At which strain along a shortest lattice vector under uniaxial stress does WS2 (single layer) attain a band gap of 2.06 eV (tolerance 0.02 eV)? This is addressed with GFN1-xTB calculations performed in tblite. Calculations are available only at the following settings: 0, +1.5, +3 and +4.5 %.

The first setting, 0 %, yields 2.16 eV. An extreme setting was tried first. Its result was too high, which leaves only the settings on one side of it. Of these, +1.5 % is run next and gives 2.06 eV. This lies within the tolerance, and the search ends.